This search covered 11 crystals of space group P4/mmm that contain sulfur and sought a density of 7.62 g/cm³, within 0.10 g/cm³. Each candidate was calculated individually with PET-OMat-S using UPET.

The table below gives the known mean atomic mass of each candidate.

\begin{tabular}{lr}
\hline
candidate & mean atomic mass (u) \\
\hline
Na4Mg2CS2 & 24.1 \\
AgBiS2 & 95.2 \\
NaTaSO2 & 53.6 \\
MgCdS2 & 50.2 \\
SnPbTeS & 121.4 \\
CdPbSeS & 107.7 \\
Pb2SeS & 131.4 \\
NaVSO2 & 27.6 \\
NaNbSO2 & 36.0 \\
KCu4S3 & 48.7 \\
WSO6 & 39.0 \\
\hline
\end{tabular}

The selection relied on a trend observed earlier for crystals of space group P4/mmm that contain sulfur: where the mean atomic mass was higher, the density was mostly higher as well.

1. The calculation for NaNbSO2, the first candidate, yielded 3.76 g/cm³.
2. This result was too low, so a crystal with a higher mean atomic mass was taken next: SnPbTeS, with 121.4 u, gave 6.65 g/cm³.
3. To raise the result, we selected Pb2SeS, whose mean atomic mass of 131.4 u was higher, and obtained 7.63 g/cm³.

The search among crystals ended here, as this candidate matched the target within the tolerance.